**Candidates among crystals that contain silver for a set maximum zone-centre phonon frequency without LO shift**

WC calculations in SIESTA 5.4.2 are run on 11 crystals that contain silver, one at a time, until one shows a maximum zone-centre phonon frequency without LO shift of 94.7 cm⁻¹ within 9.0 cm⁻¹.

The candidates and their known mean atomic masses:

| candidate | structure | mean atomic mass (u) |
|---|---|---|
| TiAg | CsCl type | 78 |
| InAgO2 | R-3m | 64 |
| LuAg | CsCl type | 141 |
| Al2NiAg | R-3m | 55 |
| Ag3Bi | Cu3Au type | 133 |
| AgBiS2 | R-3m | 95 |
| YAg | CsCl type | 98 |
| NaAgCl2 | R3m | 50 |
| Al2CoAg | P4/mmm | 55 |
| RbAgI2 | P-3m1 | 112 |
| CuAg3 | Cu3Au type | 97 |

In earlier results on crystals that contain silver, the maximum zone-centre phonon frequency without LO shift was mostly lower for those with a higher mean atomic mass. This trend guides the choice.

1. The first calculation, for Al2NiAg, gives a maximum zone-centre phonon frequency without LO shift of 327.7 cm⁻¹.
2. The result lies above the target. A crystal with a higher mean atomic mass comes next, RbAgI2 (112 u), and gives 99.7 cm⁻¹.

This crystal is the one that was looked for, so the search ends after two runs.